The lattice parameter b of ZnCd3Te4 (Amm2) is to reach 8.56 Å within 0.03 Å. The share of Te replaced by Se needed is found by calculations with AM05 in SIESTA 5.4.2. Only the settings 0, 25, 50, 75 and 100 % are available for runs.

The first run, at 25 %, gives 8.90 Å. The value is too high, and the direction is not yet known. A second run at 0 % gives 9.04 Å. A straight line through the last two runs reaches the target at about 86 %. The nearest available setting, 75 %, gives 8.57 Å. The search is complete after three runs, as this result lies within tolerance.